Target: a bulk modulus of 172 GPa, within 2 GPa. Candidates: 11 crystals that contain scandium. Method: SevenNet-l3i5+D3(BJ) in SevenNet, one candidate per run.

For each candidate, the volume per atom is known from earlier calculations. The values are as follows.

| candidate | structure | volume per atom (Å³) |
|---|---|---|
| ScZn3GaO6 | R3m | 11.996 |
| ScInO3 | R3c | 12.369 |
| ScAl2InO6 | R3 | 10.080 |
| ScGa2InO6 | P-3m1 | 11.441 |
| ScGaIn2O6 | R3 | 11.891 |
| LuScNi2Sb2 | R3m | 19.112 |
| LaScF6 | P-3m1 | 14.819 |
| GdScO3 | Pnma | 12.513 |
| Y2ScAlN4 | P-42m | 15.020 |
| Sc5AlN6 | P2/m | 10.770 |
| ScAuO2 | R-3m | 13.895 |

Among crystals that contain scandium, those with a larger volume per atom mostly have a lower bulk modulus, according to earlier results. The search uses this trend.

We start with ScInO3. It gives 167 GPa. Since the value is too low, we try ScZn3GaO6. Its volume per atom of 11.996 Å³ is smaller. The result is 151 GPa. For ScZn3GaO6, the value went the wrong way. The volume per atom alone does not decide the result. We continue. Since the value is too low, we try Sc5AlN6. Its volume per atom of 10.770 Å³ is smaller. The result is 216 GPa. A linear estimate from the last two results points to a volume per atom near 11.600 Å³. The closest remaining candidate is ScGa2InO6 (11.441 Å³). Its result is 178 GPa. By a straight line through the last two points, the target lies near a volume per atom of 11.547 Å³. We take ScGaIn2O6, with 11.891 Å³, and obtain 171 GPa. The result is close enough to 172 GPa, so this is the crystal looked for.